### Finding the biaxial strain in the (001) plane that gives FeNi6Pt (P4/mmm) a chosen density

We want the density of FeNi6Pt (P4/mmm) to come to 11.02 g/cm³, give or take 0.02 g/cm³, by changing the biaxial strain in the (001) plane. Each run is a calculation with PBEsol in VASP. Only the following settings are available for runs: 0, +1.5, +3 and +4.5 %.

We begin at 0 % and obtain 11.25 g/cm³.
Our current result is too high. We know that stretching a crystal usually lowers its density, and this tells us to move to +3 %. There the value is 11.01 g/cm³.
With 11.01 g/cm³ at +3 %, the target is met. In total we needed two runs.